**Which of the films that contain zinc has the wanted ionisation energy**

The search covers 12 films that contain zinc and seeks an ionisation energy of 5.103 eV, within 0.080 eV. Each step is one PBEsol calculation in SIESTA. Before these calculations, each structure was relaxed with r2SCAN. Table: band gap for each candidate, from earlier calculations.

| candidate | crystal structure | film | band gap (eV) |
|---|---|---|---|
| Mg5ZnO6(100) | C2/m | 12.7 Å | 3.46 |
| ZnSb(001) | Pbca | 4.0 Å | 1.09 |
| ZnSe(11-20) | wurtzite | 6.1 Å | 2.62 |
| Na2HfZnO4(010) | C2/m | 6.3 Å | 2.44 |
| ZnHg2Te3(010) | Imm2 | 13.3 Å | 0.88 |
| MgZnO2(11-20) | R3m | 6.5 Å | 2.18 |
| LuZnCuAs2(11-20) | P3m1 | 8.1 Å | 0.62 |
| Zn2CdHg2Te5(010) | Imm2 | 4.5 Å | 1.91 |
| Zn5TeSeS3(010) | Imm2 | 7.9 Å | 1.75 |
| BaZnF4(010) | Cmc2_1 | 14.6 Å | 4.89 |
| MgZn4SeS4(11-20) | R3m | 7.7 Å | 2.73 |
| Mg4ZnO5(100) | C2/m | 12.9 Å | 0.24 |

Guide: among films that contain zinc, earlier results link a larger band gap with a higher ionisation energy in most cases.

BaZnF4(010) is calculated first and gives 7.153 eV. Since the value is too high, the next candidate has a smaller band gap: Zn2CdHg2Te5(010), with 1.91 eV. Result: 5.118 eV. This is the crystal sought, and the search stops here after two runs.